This record addresses the following question: which of 12 crystals that contain nitrogen has a band gap of 1.71 eV, within 0.09 eV? The band gap is calculated for one candidate at a time with HSE06 in the unnamed plane-wave code. The crystal structures were relaxed beforehand with PBE. The candidates and their known mean atomic mass are as follows.

| candidate | mean atomic mass (u) |
|---|---|
| Ge3N4 (Fd-3m) | 39 |
| Co3RuN (C2) | 58 |
| Sc2InN3 (Immm) | 41 |
| TaN (rock salt) | 97 |
| Y3GaN4 (R-3m) | 49 |
| HfMoN2 (P4/mmm) | 76 |
| YIn3N4 (Cmmm) | 61 |
| TiMoN2 (P4/mmm) | 43 |
| WN (wurtzite) | 99 |
| ZnGeN2 (R3m) | 42 |
| Y2AlN3 (Immm) | 41 |
| Sc3AlGaN5 (Imm2) | 30 |

The search draws on a tendency seen in earlier results for crystals that contain nitrogen, where those with a higher mean atomic mass mostly have a smaller band gap.

The first calculation, for Co3RuN, yields 0.00 eV. Too low, so the search moves to a lower mean atomic mass. Ge3N4, with 39 u, gives 3.18 eV. A linear estimate from the last two results places the target near a mean atomic mass of 48 u. The closest remaining candidate is Y3GaN4, at 49 u, which yields 1.69 eV. This value lies within the tolerance, which identifies the crystal sought. The search stops after three runs.